Worked example: choosing from selenium-doped crystals that contain sulfur by change in volume per atom

Here we search 9 selenium-doped crystals that contain sulfur for a change in volume per atom of 0.932 %, allowing 0.010 % either way. Every calculation is a SevenNet-l3i5+D3(BJ) run in SevenNet, made for one candidate before moving on.

The following table lists the distance to the site's neighbours of the candidates, as found in earlier calculations.

| candidate | crystal structure | defect | mean distance to neighbours (Å) |
|---|---|---|---|
| Bi4Te3S3 | R3m | Se-doped, cell of 30 atoms | 3.041 |
| Sb2Te2S | R3m | Se-doped, cell of 35 atoms | 2.851 |
| HfSnS4 | P-3m1 | Se-doped, cell of 24 atoms | 2.668 |
| Mo2TeS3 | P3m1 | Se-doped, cell of 24 atoms | 2.540 |
| Li2CdSnS4 | Pmn2_1 | Se-doped, cell of 32 atoms | 2.539 |
| Sb4AsPS4 | Cm | Se-doped, cell of 30 atoms | 2.761 |
| Cu3PS4 | Pmn2_1 | Se-doped, cell of 32 atoms | 2.344 |
| GeS2 | P4_2/nmc | Se-doped, cell of 24 atoms | 2.407 |
| ZrSnS4 | P-3m1 | Se-doped, cell of 36 atoms | 2.699 |

In earlier results for selenium-doped crystals that contain sulfur, those with a larger distance to the site's neighbours have mostly had a smaller change in volume per atom, so we choose candidates with this in mind. We begin with Se-doped Cu3PS4, and its change in volume per atom is found to be 1.111 %. That is too high, so we turn to a crystal with a larger distance to the site's neighbours: Se-doped GeS2, whose distance to the site's neighbours is 2.407 Å. It gives 0.923 %. So this is the crystal we were seeking, and no further candidates need be examined.